Which of 12 crystals that contain germanium has a formation energy of -1.0306 eV/atom, within 0.1000 eV/atom, is settled here by calculating the candidates one after another with PBE in CP2K.

Listed in the following table is the volume per atom of each candidate, as obtained in earlier calculations.

| candidate | structure | volume per atom (Å³) |
|---|---|---|
| Hf2GeSn | R3m | 23.0 |
| SiGe2 | C2/m | 22.7 |
| GeSnSb4Se8 | Cm | 29.7 |
| Si3Ge | R3m | 21.2 |
| Nb2GeSn | P3m1 | 21.2 |
| HfTi2GeO8 | Pm | 17.4 |
| Si9Ge7 | P3m1 | 21.9 |
| La2SiGeO7 | Cm | 15.7 |
| TiSiGe2 | P-4m2 | 23.9 |
| MoGeSnC | P3m1 | 19.1 |
| Ni4Si3Ge | P2_1 | 12.7 |
| Ge2SnS2O4 | P1 | 18.7 |

The choice of the next candidate draws on earlier results for crystals that contain germanium: there, a larger volume per atom mostly accompanies a higher formation energy.

Starting with Hf2GeSn, the calculation gives 0.0768 eV/atom.

To bring the value down, the next candidate is Ge2SnS2O4, whose volume per atom is smaller at 18.7 Å³. The result is -0.9798 eV/atom.

Since the result is close enough to the target of -1.0306 eV/atom, this is the crystal sought, found after two runs.